Which of the films that contain oxygen has the ionisation energy we want?

Which of 12 films that contain oxygen has an ionisation energy of 4.62 eV, within 0.10 eV? Calculations with PBEsol in VASP 6.6.1, one candidate at a time, can find out.

The table below lists the mean nearest-neighbour distance of each candidate, taken from earlier calculations.

| candidate | crystal structure | film | mean nearest-neighbour distance (Å) |
|---|---|---|---|
| NaIO4(001) | I4_1/a | 11.7 Å | 1.904 |
| Hf3SnO8(001) | Immm | 10.2 Å | 2.006 |
| Al2Ga2GeO8(001) | C2/m | 22.9 Å | 1.832 |
| Mg3ZnSnO5(100) | – | 9 Å, Sn at the surface | 2.020 |
| MgO(110) | rock salt | 4.5 Å | 2.058 |
| BaSnO2(010) | P2_1/c | 10.9 Å | 2.203 |
| Mg2Zn5Cd3O10(11-20) | – | 8 Å, Mg at the surface | 1.962 |
| GeSnO4(100) | P-42_1m | 6.9 Å | 1.891 |
| SiO2(100) | P4_32_12 | 7.6 Å | 1.624 |
| NaTaO3(001) | Pnma | 10.9 Å | 1.993 |
| La2MgTiO6(010) | P2_1/c | 8.4 Å | 2.017 |
| CaLi2GeO4(100) | I-42m | 5.1 Å | 1.859 |

For films that contain oxygen, earlier calculations suggest that the ionisation energy is mostly lower when the mean nearest-neighbour distance is larger. The choice of candidates follows that trend.

1. A calculation for SiO2(100) opens the search and yields 8.04 eV.
2. Too high, then. Next is Mg2Zn5Cd3O10(11-20), whose mean nearest-neighbour distance of 1.962 Å is larger, and it yields 5.63 eV.
3. A straight line through the last two results puts the target at a mean nearest-neighbour distance of about 2.104 Å. Of the candidates left, MgO(110) comes nearest (2.058 Å), and it gives 4.47 eV.
4. The last two points suggest, along a straight line, a mean nearest-neighbour distance near 2.046 Å. Among those left, Mg3ZnSnO5(100) is closest at 2.020 Å, and its result is 5.20 eV.

In the end, no crystal turned up. Between 2.020 Å and 2.058 Å is where the mean nearest-neighbour distance of the sought crystal ought to fall, according to both the rule behind the search and the values obtained so far, but every candidate not yet tried lies outside that band. The best near miss was MgO(110), at 4.47 eV.